# Search over strain along [001] under uniaxial stress for a target uniaxial stress of NaSr2SiI (P4mm)

A search was made for the strain along [001] under uniaxial stress that brought the uniaxial stress of NaSr2SiI (P4mm) to 0.270 GPa, within 0.050 GPa, using calculations with PBEsol in VASP. The calculations were restricted to -2, -1, +1 and +2 %, and no other settings were available.

The search began at +2 %, where the result was 0.463 GPa. The current value was too high, and because more stretching needs more tensile stress, the search turned to the side this implied. At -1 % the result was -0.269 GPa. A straight line through the last two results reached the target at about +1.2 %. The nearest available setting was +1 %, which gave 0.244 GPa. This value satisfied the tolerance set for the target, and the search finished after three runs in total.